## Which biaxial strain in the (001) plane gives Si (diamond) the wanted volume per atom

This search looks for the biaxial strain in the (001) plane at which the volume per atom of Si (diamond) comes to 19.9 Å³, within 0.1 Å³, using r2SCAN in VASP 6.6.1. The search is limited to the settings -1, 0, +1 and +2 %.

Starting at +2 %, the calculation gives 20.6 Å³. The current result is too high, and stretching a crystal usually gives it more volume. The next run therefore uses 0 % and yields 20.1 Å³.

A straight line through the two latest results meets the target near -0.8 %, so the next run uses -1 % and returns 19.9 Å³. The target of 19.9 Å³ is met within the tolerance, so no further run is needed.